## Memo: which of the crystals of three elements meets the wanted minimum direct gap

The question is which of 15 crystals of three elements has a minimum direct gap of 7.029 eV, within 0.100 eV. I calculate the minimum direct gap with PBE0 in VASP 6.6.1, one candidate at a time. Structural relaxation was done separately, with PBEsol, before the calculations reported here.

The mean atomic mass of each candidate is known in advance, as listed here.

```
candidate              mean atomic mass (u)
MgSc2S4 (spinel)                      34.64
Si2PbN4 (Imma)                        45.63
SrSnO3 (I4/mcm)                       50.87
ZnCdSe2 (P3m1)                        83.93
Sc2AlN3 (I4/mmm)                      26.49
Pb4SeS3 (R-3m)                       125.49
TaFeSb (half-Heusler)                119.52
Sc2AlN3 (P-3m1)                       26.49
Au3AsS3 (R3c)                        108.86
GaIn3P4 (P-43m)                       67.26
ScAl2N3 (P3m1)                        23.49
Ga3InP4 (P-43m)                       55.99
NaBiS2 (R-3m)                         74.02
Mg2TiO4 (spinel)                      22.92
Ga3SbAs2 (Imm2)                       80.13
```

Earlier results for crystals of three elements show that those with a higher mean atomic mass mostly have a smaller minimum direct gap. This relation guides the choice among the candidates. First run: Sc2AlN3 (P-3m1), giving 3.758 eV. That is too low, so the next candidate should have a lower mean atomic mass. I chose Mg2TiO4, whose mean atomic mass is 22.92 u. It gives 7.072 eV. That is within tolerance of the target, so this is the crystal the search was for.